Minimum optical phonon frequency of LiGaAsCl (I2_12_12_1) as a function of pressure

Calculations with PBE in the unnamed code are carried out at several settings of pressure in order to determine where the minimum optical phonon frequency of LiGaAsCl (I2_12_12_1) reaches 70.8 cm⁻¹, within 1.0 cm⁻¹. Calculations are available only at the following settings: 0, 1.5, 3 and 6 GPa.

An initial calculation at 0 GPa yields 48.8 cm⁻¹. At the extreme setting used first, the computed value is too low. The remaining settings lie on a single side, and 3 GPa is taken next. It gives 74.9 cm⁻¹. Since the results at 0 GPa and 3 GPa bracket the target, a run at the intermediate setting 1.5 GPa follows, yielding 70.5 cm⁻¹. The deviation from 70.8 cm⁻¹ is within the tolerance. The search is therefore complete after three runs.

The runs described above are listed below in the order in which they were performed.

| pressure (GPa) | min. optical phonon at Γ (cm⁻¹) |
|---|---|
| 0 | 48.8 |
| 3 | 74.9 |
| 1.5 | 70.5 |